Task: among 8 films that contain titanium, find one with a density of states near the Fermi level of 0.928 states/eV per atom, within 0.010 states/eV per atom. Each candidate is calculated in turn with PBEsol in VASP 6.6.1. The table below gives the mean nearest-neighbour distance for each candidate. The values come from earlier calculations.

| candidate | crystal structure | film | mean nearest-neighbour distance (Å) |
|---|---|---|---|
| ZrTi2N3(10-10) | P-3m1 | 8.0 Å | 2.02 |
| Ti2VN3(001) | I4/mmm | 12.5 Å | 2.02 |
| TiAl2CoNi2(010) | Amm2 | 4.1 Å | 2.43 |
| ZrTi2CN2(110) | I4/mmm | 6.6 Å | 2.08 |
| HfTi2N3(110) | I4/mmm | 8.7 Å | 2.06 |
| TiTaSiC(11-20) | – | 7 Å, C at the surface | 2.19 |
| TiNi3(111) | Cu3Au type | 8.2 Å | 2.45 |
| TiNbRu2(110) | P4/mmm | 6.5 Å | 2.62 |

The rule for films that contain titanium is simple. A larger mean nearest-neighbour distance mostly comes with a higher density of states near the Fermi level. So mean nearest-neighbour distance guides the search.

Ti2VN3(001) is calculated first. Its density of states near the Fermi level is 0.528 states/eV per atom. Too low. Next is TiNi3(111), whose mean nearest-neighbour distance is larger (2.45 Å). The result is 0.926 states/eV per atom. This crystal matches the target. The search ends.